The aim here is to find the biaxial strain in the (001) plane at which Sr2ZrTiO6 (P4/mcc) has a band gap of 2.428 eV, give or take 0.010 eV, using calculations with optB88-vdW in SIESTA. Any answer has to come from a short list, since runs are available at 0, +1, +2 and +3 % and nowhere in between.

The opening run is made at +1 % and returns 2.483 eV. Too high, then. Since one result says nothing about the direction of change, a further run follows at +3 %, producing 2.359 eV.

Drawing a straight line through the two most recent results puts the target near +1.9 %. We run at +2 %, the closest setting on offer, and get 2.423 eV. That is within the tolerance, so the search stops here.

The table below lists every calculation described above, in the order in which it was carried out.

```json
[
  {"strain (%)": 1, "band gap (eV)": 2.483},
  {"strain (%)": 3, "band gap (eV)": 2.359},
  {"strain (%)": 2, "band gap (eV)": 2.423}
]
```